The aim of this search is to find the strain along [0001] under uniaxial stress at which the mean nearest-neighbour distance of ZnBeS2 (R3m) reaches 2.1661 Å, within 0.0007 Å. Each setting is checked by a calculation with PET-MAD-S 1.6 in UPET. Calculations are limited to a fixed set of settings, namely 0, +0.5, +1 and +1.5 %.

The initial run is made at +1.5 % and returns 2.1717 Å. The value obtained so far is too high. Because stretching a crystal usually moves its atoms apart, the search moves to +0.5 %, which gives 2.1646 Å.

With the target enclosed by the runs at +0.5 % and +1.5 %, a setting in between, +1 %, is chosen next. It gives 2.1681 Å. The search ends without a setting that satisfies the tolerance. Its best result comes from +0.5 %, at 2.1646 Å. Since the target of 2.1661 Å falls between the values for the adjacent settings +0.5 % and +1 %, a linear estimate between them puts the matching setting near +0.71 %.

For reference, the runs described so far are listed below in the order in which they were performed.

| strain (%) | mean nearest-neighbour distance (Å) |
|---|---|
| 1.5 | 2.1717 |
| 0.5 | 2.1646 |
| 1 | 2.1681 |